This memo reports a search for the biaxial strain in the (001) plane at which Si (diamond) has a mean nearest-neighbour distance of 2.3779 Å, to within 0.0020 Å. All runs use PBE in ABINIT. Runs are available only at 0, +1, +2 and +3 %.

A first calculation at +3 % returns 2.3988 Å.

So far the value is too high, and stretching a crystal usually moves its atoms apart. On that basis +2 % is next. Outcome: 2.3885 Å.

From the last two points, a linear estimate places the target at about +1.0 %. The run at +1 %, the closest setting, returns 2.3783 Å.

This lies within tolerance of the target of 2.3779 Å, and the search ends after three runs.

For reference, the runs are tabulated here in the sequence in which they were carried out.

```
strain (%),mean nearest-neighbour distance (Å)
3,2.3988
2,2.3885
1,2.3783
```